Finding a crystal of chosen minimum direct gap among crystals that contain copper

Calculations with HSEsol in VASP 6.6.1 are run on one candidate at a time to find which of 13 crystals that contain copper has a minimum direct gap of 3.066 eV, within 0.090 eV. Before the calculations, the structures were relaxed using PBEsol.

Listed below is the mean atomic mass of each candidate, known beforehand.

```
candidate           mean atomic mass (u)
Li2CuAgS2 (P-6m2)                     42
GaIn2Cu3O6 (P-3m1)                    49
ScCuW2O8 (P2)                         50
InCuSe2 (I-42d)                       84
BaCu2S2 (I4/mmm)                      66
CuAsS2 (P3m1)                         51
NbCu3S4 (P-43m)                       51
AlGaCu2O4 (Pnnm)                      36
Cu2ZnSnS4 (I-42m)                     55
InCuO2 (P6_3/mmc)                     53
InCuSeS (Pmm2)                        72
YCuSO (R3m)                           50
Cu2ZnSnS4 (I-4)                       55
```

For crystals that contain copper, earlier data link a higher mean atomic mass to a smaller minimum direct gap in most cases, and this steers the selection. Candidate one is GaIn2Cu3O6: 2.747 eV. The last result is too low, so a crystal with a lower mean atomic mass comes next: Li2CuAgS2, at 42 u. It gives 1.303 eV. Li2CuAgS2 runs against the expected trend and moves away from the target. Other factors besides the mean atomic mass play a part. The search continues. As the value is below the target, AlGaCu2O4 is chosen next for its lower mean atomic mass of 36 u. It yields 3.071 eV. Close enough to 3.066 eV, so this crystal is the one looked for.